At which biaxial strain in the (0001) plane does the volume per atom of Li2TaNbO6 (R3) come to 11.305 Å³, within 0.030 Å³? This is answered with SevenNet-0 in SevenNet. Runs are available only at -2, -1, 0, +1 and +2 %.

Starting at 0 %, the value is 10.990 Å³. So far the value is too low. It is known that stretching a crystal usually gives it more volume. The search therefore moves to +2 %, which gives 11.298 Å³. This is within the tolerance. The search ends here.